## Locating the pressure that sets the mean nearest-neighbour distance of Zr2PbO3 (P-6m2)

We searched for the pressure at which the mean nearest-neighbour distance of Zr2PbO3 (P-6m2) equals 2.303 Å to within 0.003 Å. All runs used PBEsol as implemented in VASP 6.6.1. The calculations are limited to 0, 3, 6 and 9 GPa.

We started at 0 GPa and obtained 2.328 Å. So far the result is too high. It is known that pressure usually brings the atoms closer together. The search therefore moves to 3 GPa. There the value is 2.311 Å. The last change moved toward the target but fell short. A run further on, at 6 GPa, gave 2.297 Å. No available setting meets the tolerance. The results for 3 GPa and 6 GPa, two adjacent settings, lie on either side of 2.303 Å. The better of these is 6 GPa, giving 2.297 Å. Interpolating linearly between them, the target would be reached at about 4.7 GPa.